Calculations with PET-MAD-S 1.6 in UPET 0.3.1 were used to establish at which strain along [110] under uniaxial stress the uniaxial stress of TaNb3B4 (Pm-3m) comes to 2.7 GPa, with a tolerance of 0.5 GPa. No settings other than -1.6, -0.8, +0.8 and +1.6 % are accessible in the calculations.

An initial calculation at +1.6 % resulted in 4.7 GPa. Because more stretching needs more tensile stress, a result that is too high indicates on which side the next setting lies. −0.8 % was therefore run, giving −2.4 GPa. Joining the last two results by a straight line puts the target at roughly +0.92 %. At +0.8 %, the nearest available setting, the result was 2.4 GPa. The required value of 2.7 GPa is reproduced within the tolerance. No further settings were tried.

All runs described above are listed in the following table in the order in which they were carried out.

```
strain (%)  uniaxial stress (GPa)
1.6                           4.7
−0.8                         −2.4
0.8                           2.4
```